# Finding the pressure at which CdTe (wurtzite) has a desired band gap

This study addressed the pressure required for a band gap of 0.94 eV in CdTe (wurtzite), within 0.01 eV. The band gap was calculated with vdW-DF-cx using SIESTA 5.4.2. Only the settings 0, 0.5, 1, 1.5 and 2 GPa were available for the calculations.

At 2 GPa, the initial run resulted in 0.97 eV. An extreme setting was used first, and its result was too high. This left settings on one side only. Of these, 1 GPa was calculated next, with a result of 0.90 eV. Drawing a straight line through the last two points gave an estimate of about 1.57 GPa. The nearest available setting was 1.5 GPa, which gave 0.94 eV. This met the target of 0.94 eV within the tolerance, completing the search after three runs.